### Finding the strain along [001] under uniaxial stress that gives LiInO2 (I4_1/amd) a target transverse strain

We look for the strain along [001] under uniaxial stress at which LiInO2 (I4_1/amd) has a transverse strain of 0.21 %, within 0.04 %, and run PBEsol calculations in the unnamed plane-wave code to find it. Runs exist only at the following settings: -2, -1, +1 and +2 %.

At -2 %, the first calculation yields 0.44 %.

The value so far is too high. Since a crystal that is stretched in one direction usually shrinks across it, the search moves to -1 %, which gives 0.22 %.

The target, 0.21 %, is reached within the tolerance, and the search stops.